Finding the thickness of a film with (110) faces that gives Al2CuIr (Cmme) a target density of states near the Fermi level

Here I determine, with PBE calculations in the unnamed code, the thickness of a film with (110) faces at which Al2CuIr (Cmme) has a density of states near the Fermi level of 0.59 states/eV per atom within 0.01 states/eV per atom. The available settings are 4.3, 6.5, 8.7 and 10.8 Å, and I have no runs between them.

Starting at 8.7 Å, I get 0.39 states/eV per atom. Too low so far. Since a single run does not fix the direction, I run at 6.5 Å as well and get 0.50 states/eV per atom.

That moved in the right direction but fell short, so the next run is at 4.3 Å, further on, with 0.59 states/eV per atom. With this, the search is done. The result is within the tolerance, and it took three runs.